This section determines the strain along [100] under uniaxial stress for which the Fermi velocity of TiSiS2 (Pmm2) is 4.344 ×10⁵ m/s within 0.005 ×10⁵ m/s. All runs use PBE+D3(BJ) in GPAW. Runs are available at 0, +0.5, +1 and +1.5 % and at no intermediate or further settings.

Starting at 0 %, the calculated value is 4.401 ×10⁵ m/s. The first run used a setting at one end of the available range, and the result was too high. Only settings on one side are therefore left, and +1 % was run next. It gave 4.308 ×10⁵ m/s. A straight line through the last two runs reaches the target at about +0.61 %. The nearest available setting is +0.5 %, which gives 4.347 ×10⁵ m/s. This meets the target within the tolerance. The search stops here, with three runs made in total.

All runs described above are summarised in the following table in chronological order.

| strain (%) | mean Fermi velocity (×10⁵ m/s) |
|---|---|
| 0 | 4.401 |
| 1 | 4.308 |
| 0.5 | 4.347 |